We have 11 crystals that contain carbon. We want one with a density of states near the Fermi level of 0.227 states/eV per atom, give or take 0.010 states/eV per atom. Each candidate is calculated in turn, using LDA in FLEUR. Keep in mind where the structures come from. They were relaxed earlier with rev-vdW-DF2.

To guide the choice, we use the mean atomic mass. It is known for all candidates, as listed below.

\begin{tabular}{lrr}
\hline
candidate & structure & mean atomic mass (u) \\
\hline
Si3GeSnC3 & P3m1 & 38.95 \\
MgTl2C2 & P-3m1 & 91.42 \\
BeHg2SiC2 & P-6m2 & 77.05 \\
TaSi3Ge2C2 & P3m1 & 54.31 \\
SiC & P3m1 & 20.05 \\
Ge2SnC & P3m1 & 69.00 \\
ZrSi3Ge2C2 & P3m1 & 43.10 \\
Tl2HgC2 & P-3m1 & 126.67 \\
Zr2Ge2SnC & P3m1 & 76.40 \\
Ga4C & P-43m & 58.18 \\
Tl2PbC2 & P-3m1 & 128.00 \\
\hline
\end{tabular}

In earlier results for crystals that contain carbon, mean atomic mass and density of states near the Fermi level mostly rise together. So we pick candidates by their mean atomic mass.

The first candidate is MgTl2C2. Its density of states near the Fermi level comes out at 0.413 states/eV per atom.

Since the value exceeds the target, the next candidate should have a lower mean atomic mass. This is TaSi3Ge2C2, at 54.31 u, which yields 0.224 states/eV per atom.

This crystal meets the target, 0.227 states/eV per atom, and we stop after two runs.